For Cu2HgGeS4 (I-42m), the goal is a density of 5.53 g/cm³ within 0.01 g/cm³, and the biaxial strain in the (100) plane that gives it is sought through HSE06 calculations in the unnamed plane-wave code. Only the settings -2, -1, 0, +1 and +2 % were available for the runs.

The search begins at 0 %, with a result of 5.44 g/cm³. With the value too low, the choice of the next setting follows from the fact that stretching a crystal usually lowers its density. It is −2 %, with a result of 5.53 g/cm³. Here the target of 5.53 g/cm³ is met within the tolerance, after two runs in total.